This problem asks for the strain along [111] under uniaxial stress that brings the mean nearest-neighbour distance of SiC (zinc blende) to 1.8794 Å, within 0.0020 Å. Each run is a revPBE calculation in Quantum ESPRESSO 7.5. The settings for which runs can be made are limited to -3, -1.5, 0, +1.5 and +3 %. Values between or beyond these cannot be calculated.

At -3 %, the first calculation yields 1.8597 Å. It is known that stretching a crystal usually moves its atoms apart. As the value so far is too low, the next setting lies on the side this indicates, and the run at 0 % gives 1.8982 Å. A linear estimate from the last two results places the target at about -1.5 %. The closest setting available, -1.5 %, gives 1.8781 Å. This lies within the tolerance of the target value, and no further runs are needed.